Control of the pressure to set the density of Si5C7 (Amm2)

Calculations with rev-vdW-DF2 (VASP 6.6.1) are used to find the pressure that brings the density of Si5C7 (Amm2) to 2.398 g/cm³, within 0.008 g/cm³. Calculations are available only at the following settings: 0, 0.5, 1, 1.5 and 2 GPa.

Starting at 0 GPa, the calculation returns 2.349 g/cm³. The result so far is too low. Given that pressure raises the density, 0.5 GPa is chosen next and yields 2.393 g/cm³. This meets the target of 2.398 g/cm³ within tolerance, and the search stops.